The aim is to find the share of In replaced by Al at which the Poisson's ratio of ScIn2N3 (Cc) reaches 0.320, within 0.001. Calculations with MACE-MPA-0 in MACE are used to answer this. Only the settings 0, 25, 50, 75 and 100 % were available for the runs.

The search begins at 50 %, with a result of 0.317. The value is below the target. Since one run alone does not indicate the direction, a second calculation follows at 100 %, yielding 0.283. The result moved away from the target, and the search turns to 25 %, on the opposite side, which yields 0.320. The value is close enough to the target, and the search ends after three runs.